Calculations with optB88-vdW in CP2K 2026.2 search 10 crystals of space group Pm for a band gap of 2.78 eV, within 0.20 eV, one candidate at a time. A prior relaxation with PBEsol supplies the crystal structures for these calculations.

The known mean atomic mass of the candidates is collected in the following table.

```
candidate,mean atomic mass (u)
Ta2Nb2Si3Ge,88.1
Cu5AgSn2,82.9
Al3BN4,18.5
MgZn7Te8,93.9
Ga2InBP4,48.6
CuAg2Sn,99.5
Ni4SiGe3,60.1
Al6GaBN8,22.2
LiPd3Pt6,149.7
Ga2InBN4,40.1
```

The search draws on a trend among crystals of space group Pm: in earlier results, those with a higher mean atomic mass mostly show a smaller band gap.

We begin with Ni4SiGe3 and obtain 0.00 eV.

Too low, so we pick a crystal with a lower mean atomic mass. The choice is Al3BN4, at 18.5 u, which gives 4.06 eV.

The linear estimate from the two latest results points to a mean atomic mass near 31.6 u. The closest remaining candidate is Ga2InBN4, at 40.1 u, which yields 1.33 eV.

The last two results, joined by a straight line, reach the target at a mean atomic mass of about 28.6 u. Next comes Al6GaBN8, the closest left at 22.2 u, which gives 3.89 eV.

This search ends without success. Judging by the guiding rule and the results to date, the wanted crystal should show a mean atomic mass from 22.2 u to 40.1 u. The candidates not yet tried all lie outside that interval. The closest value comes from Al6GaBN8: 3.89 eV.